**Volume per atom of ReTeS (R3m) as a function of biaxial strain in the (0001) plane**

Aim: find the biaxial strain in the (0001) plane at which ReTeS (R3m) has a volume per atom of 19.823 Å³, within 0.030 Å³. Method: PBE+D3(BJ), run in VASP. No setting other than -1, 0, +1 and +2 % can be run.

A first run is made at +1 %. It gives 20.020 Å³. So far the result is too high. It is known that stretching a crystal usually gives it more volume. The search therefore moves to −1 %, which gives 19.652 Å³.

A straight line through the last two runs reaches the target at about −0.1 %. The nearest available setting, 0 %, gives 19.836 Å³. That is within the tolerance, so the search ends here.